On the pressure required for a chosen lattice parameter c in MgPbTeSe (P3m1)

This search looks for the pressure at which the lattice parameter c of MgPbTeSe (P3m1) equals 8.4076 Å, with a tolerance of 0.0100 Å. The calculations are done with PBEsol in Quantum ESPRESSO 7.5. Only the settings 0, 1.5, 3 and 4.5 GPa can be computed.

Starting at 0 GPa, the calculation returns 8.5853 Å. So far the result is too high. It is known that pressure usually shortens the lattice parameters. The search therefore moves to 3 GPa, which gives 8.4091 Å. With the target at 8.4076 Å, the result falls within the tolerance. The search therefore stops.